Goal: a band gap of 4.35 eV for SiGeO4 (P6_3), within 0.01 eV, by adjusting the strain along [0001] under uniaxial stress. All runs use PBEsol in Quantum ESPRESSO 7.5. The workflow only runs at a fixed set of settings, so I can choose among -1.5, 0, +1.5 and +3 % and no other values.

The run at +1.5 % comes first and gives 4.28 eV. Too low so far. I need a second point to see the direction, and the run at +3 % gives 4.18 eV. The straight line through the last two results crosses the target at about +0.5 %. At the nearest setting, 0 %, I get 4.35 eV. With that, the target is met and no further runs are needed.